The question is which of 9 crystals that contain platinum has a Fermi velocity of 9.4 ×10⁵ m/s, to within 0.2 ×10⁵ m/s. The Fermi velocity is calculated for one candidate at a time with VASP 6.6.1 at the rVV10 level. From earlier work, the mean nearest-neighbour distance is available for each of the candidates, and is collected in the following table.

```
candidate    structure  mean nearest-neighbour distance (Å)
FePt           WC type                                 2.71
Al2Pt           I4/mmm                                 2.62
FePt2            P-3m1                                 2.67
Cu2AuPt          F-43m                                 2.71
PtSi       zinc blende                                 2.37
Fe3Pt       Cu3Au type                                 2.66
PtSi         rock salt                                 2.56
PtSi         CsCl type                                 2.70
PtSi          wurtzite                                 2.37
```

In earlier results for crystals that contain platinum, the mean nearest-neighbour distances and Fermi velocities have mostly moved in opposite directions, a larger mean nearest-neighbour distance usually meaning a lower Fermi velocity. The selection follows this pattern.

1. The first candidate is Cu2AuPt, whose Fermi velocity comes out at 7.3 ×10⁵ m/s.
2. This is too low, so a crystal with a smaller mean nearest-neighbour distance is taken next: PtSi (rock salt), whose mean nearest-neighbour distance is 2.56 Å. It gives 8.7 ×10⁵ m/s.
3. The next candidate, PtSi (zinc blende), has a smaller mean nearest-neighbour distance, namely 2.37 Å, since the last result was too low. Its value is 9.3 ×10⁵ m/s.

As the value lies within the tolerance of the target, this crystal is the one sought, found after three runs.